Screening crystals that contain boron for a chosen value of the band gap

We have 12 crystals that contain boron and want one with a band gap of 2.025 eV, give or take 0.200 eV. The band gap is obtained from LAK calculations in VASP, for one candidate after another.

From earlier calculations, the candidates have these values of mean nearest-neighbour distance:

\begin{tabular}{lrr}
\hline
candidate & structure & mean nearest-neighbour distance (Å) \\
\hline
GaBN2 & P3m1 & 1.663 \\
AlBP2 & Pmn2\_1 & 2.086 \\
B2SbAs & P-4m2 & 2.172 \\
ScGa2BN4 & Pm & 1.780 \\
AlBN2 & P3m1 & 1.648 \\
InBSbAs & R3m & 2.309 \\
InBN2 & P3m1 & 1.718 \\
ScInBN3 & P3m1 & 2.118 \\
Ga2InBN4 & Pm & 1.788 \\
Sc2BN3 & P3m1 & 1.843 \\
B3SbO6 & C2 & 1.434 \\
TaB2 & P6/mmm & 2.011 \\
\hline
\end{tabular}

For crystals that contain boron, previous results suggest that the band gap is mostly smaller where the mean nearest-neighbour distance is larger. The choice is guided by this.

For the first candidate, ScGa2BN4, the calculation gives 2.812 eV. The result lies above the target. We therefore move to TaB2, with a larger mean nearest-neighbour distance of 2.011 Å, and obtain 0.000 eV. A linear estimate based on the last two results suggests a mean nearest-neighbour distance of about 1.845 Å. We therefore calculate Sc2BN3, whose mean nearest-neighbour distance of 1.843 Å is the nearest remaining, and find 1.962 eV. That matches 2.025 eV within the tolerance, so this crystal is the one sought, found after three runs.